The aim is to find, among 8 crystals of three elements, a crystal whose transverse speed of sound comes to 1.671 km/s within 0.030 km/s. The transverse speed of sound of one candidate at a time is calculated with MACE-MPA-0 in MACE 0.3.16. Before any calculation of the target property, the mean atomic mass of every candidate was already available, as listed below.

| candidate | structure | mean atomic mass (u) |
|---|---|---|
| Hf3WO8 | Cmmm | 70.61 |
| Cd2Sn3O8 | C2/m | 54.53 |
| GaIn3As4 | P3m1 | 89.23 |
| CuPdSn2 | P3m1 | 101.85 |
| CaSnSe2 | R-3m | 79.18 |
| Ni3CuSn2 | Immm | 79.51 |
| GeC3O8 | C2 | 19.72 |
| LaAl3Ag2 | P6/mmm | 72.60 |

The choice of candidates followed a trend seen in earlier results for crystals of three elements, where a higher mean atomic mass mostly comes with a lower transverse speed of sound.

The search begins with Cd2Sn3O8, and the calculation gives 2.349 km/s.

Being above the target, this calls for a higher mean atomic mass. The next candidate is therefore LaAl3Ag2, whose mean atomic mass of 72.60 u leads to 2.695 km/s.

The result for LaAl3Ag2 moved away from the target, against the rule of thumb, which shows that the mean atomic mass is not all that matters. The search continues from here. To bring the value down, the search turns to CuPdSn2, which has a higher mean atomic mass of 101.85 u. Its result is 1.652 km/s.

This crystal is therefore the one the search was looking for, found after three runs.